Our task is to find a crystal. It should have a minimum direct gap of 2.72 eV, within 0.09 eV. The candidates are 9 crystals of space group Imma that contain oxygen, and we calculate them one by one with r2SCAN in GPAW 26.7.0.

The next table shows one known value per candidate. It is the formation energy, taken from earlier calculations.

```
candidate  formation energy (eV/atom)
SrTiO3                        -3.4360
AlInO3                        -2.4654
HfPbO3                        -2.7467
TiSnO3                        -2.3498
PbTiO3                        -2.4988
BaPbO3                        -1.9192
SrSnO3                        -2.4835
CaTiO3                        -3.4143
WMoO6                         -2.1799
```

Here is a useful pattern from earlier results. Among crystals of space group Imma that contain oxygen, the minimum direct gap is mostly smaller when the formation energy is higher. This guides the search.

Our first choice is SrSnO3. For it we obtain 2.59 eV. This result is too low. So we pick a crystal with a lower formation energy. We choose HfPbO3, whose formation energy is -2.7467 eV/atom. It gives 2.72 eV. This is the crystal we were looking for. The search stops here.